At which biaxial strain in the (0001) plane does the mean nearest-neighbour distance of Co3Ni3Ru (R3m) come to 2.482 Å, within 0.001 Å? We answer this with r2SCAN calculations in the unnamed plane-wave code. Calculations are available only at 0, +0.75, +1.5 and +2.25 %.

At 0 %, the first calculation yields 2.473 Å. It is known that stretching a crystal usually moves its atoms apart. As the result was too low, the search moved to +0.75 % and obtained 2.477 Å.

From the last two runs, a linear estimate puts the target at about +1.69 %. The closest available setting is +1.5 %, which gives 2.480 Å. The linear estimate from the last two runs places the target near +2.00 %. We run at +2.25 %, the closest available setting, and obtain 2.482 Å. This value falls within the tolerance, and no further runs are needed.

The runs described above are listed below in the order in which they were made.

```
strain (%)  mean nearest-neighbour distance (Å)
0                                         2.473
0.75                                      2.477
1.5                                       2.480
2.25                                      2.482
```